Search over biaxial strain in the (001) plane for a set mean nearest-neighbour distance in SiGeSn2 (P-4m2)

Calculations with PBEsol, run in GPAW, are used to find the biaxial strain in the (001) plane at which SiGeSn2 (P-4m2) has a mean nearest-neighbour distance of 2.608 Å to within 0.001 Å. Runs can be performed only at -1.5, -1, -0.5 and 0 %.

A first run at 0 % yields 2.613 Å. −1 % is chosen next because the value is too high and stretching a crystal usually moves its atoms apart. It gives 2.603 Å. From the last two runs, a linear estimate places the target at roughly −0.50 %. The run at −0.5 %, the nearest setting, yields 2.608 Å. That meets the target of 2.608 Å within the tolerance, and the search stops after three runs.